Among 13 crystals of four elements, I looked for a volume per atom of 22.5 Å³ to within 0.7 Å³, calculating one candidate at a time with r2SCAN in VASP 6.6.1.

The mean atomic mass is already known for all candidates, as listed here:

| candidate | mean atomic mass (u) |
|---|---|
| YScInN3 (Pm) | 48 |
| NaAg3Ge2S6 (P1) | 57 |
| SnPb3Se2S2 (Pmm2) | 120 |
| Mg2Co3Cu3C2 (P-4m2) | 44 |
| Sc2In2As3F3 (C2) | 60 |
| Al3GaIn6P10 (C2) | 57 |
| AlIn5As4P2 (Pmm2) | 80 |
| Cr4CdCoO8 (F-43m) | 36 |
| Zr2HfPb3S9 (P3m1) | 85 |
| GeSn4Te3S2 (I4mm) | 99 |
| TiGe2SnO6 (Fm-3m) | 41 |
| Ba3HfSn2O9 (P4/mmm) | 65 |
| Lu4Zn2CuIr (R-3m) | 136 |

Among crystals of four elements, earlier results suggest that a higher mean atomic mass mostly goes with a larger volume per atom. That gave me a way to choose. I began with YScInN3 and got 13.0 Å³. The value is too low, so the next candidate has a higher mean atomic mass: Zr2HfPb3S9, at 85 u, giving 25.9 Å³. A linear estimate points to a mean atomic mass of roughly 75 u. Among the remaining crystals, AlIn5As4P2 is closest at 80 u, and its result is 26.5 Å³. With AlIn5As4P2, the value went the wrong way despite the rule of thumb. Clearly the mean atomic mass is not the whole story, and the search continues. Since the value is too high, I chose Sc2In2As3F3, with a mean atomic mass of 60 u, which is lower. The result is 22.0 Å³. So this is the crystal the search was meant to find.